Using VASP with PBEsol, we search for the biaxial strain in the (110) plane that brings the density of states near the Fermi level of VPbO3 (P4mm) to 0.37 states/eV per atom within 0.01 states/eV per atom. Only the settings -0.8, 0, +0.8 and +1.6 % are admissible for the calculations.

The search begins at +1.6 %, with a result of 0.34 states/eV per atom. The first run used a setting at one end of the available range and gave a value below the target, so only settings on one side remain. The next run, at +0.8 %, gives 0.37 states/eV per atom. The search is complete after two runs, since this value matches the target within the tolerance.